## Matching a wanted minimum direct gap within crystals that contain selenium

The task is to find, among 13 crystals that contain selenium, a crystal whose minimum direct gap is 0.568 eV within 0.050 eV. Calculations with r2SCAN in the unnamed plane-wave code treat one candidate after another. Each crystal structure had been relaxed with rVV10 beforehand. For every candidate, the mean atomic mass is known in advance:

| candidate | structure | mean atomic mass (u) |
|---|---|---|
| GeSnTeSe | R3m | 99.48 |
| Ge2SeS | Amm2 | 64.07 |
| PtGeSe2S2 | P2/m | 81.63 |
| SnPbTeSe | R3m | 133.12 |
| HfPtSe2S2 | P2/m | 99.27 |
| GeSe2 | I-42d | 76.86 |
| Hf3Se2S4 | P-3m1 | 91.29 |
| Ge4Sn4TeSe7 | Pm | 90.36 |
| GeSnSe2 | Pmn2_1 | 87.32 |
| GeSnSb4Se8 | R-3m | 93.58 |
| ZrSeS | Cm | 67.42 |
| ZrPt3Se4S4 | P2/m | 93.38 |
| Zr3Se2S4 | P-3m1 | 62.21 |

For crystals that contain selenium, previous calculations show a trend: as the mean atomic mass rises, the minimum direct gap mostly falls. A higher mean atomic mass therefore suggests a smaller minimum direct gap.

1. The first candidate is SnPbTeSe, with a minimum direct gap of 0.481 eV.
2. Too low. The next candidate should have a lower mean atomic mass, so we take HfPtSe2S2 (99.27 u). Its result is 0.939 eV.
3. Since the value exceeds the target, GeSnTeSe (R3m) follows, with a higher mean atomic mass of 99.48 u. It yields 0.620 eV.

No crystal meeting the condition was found in three runs. Taken together with the guiding rule, the results narrow the wanted mean atomic mass to the interval between 99.48 u and 133.12 u. The untried candidates all lie outside it, so the search ends. The closest value obtained was 0.620 eV, for GeSnTeSe (R3m).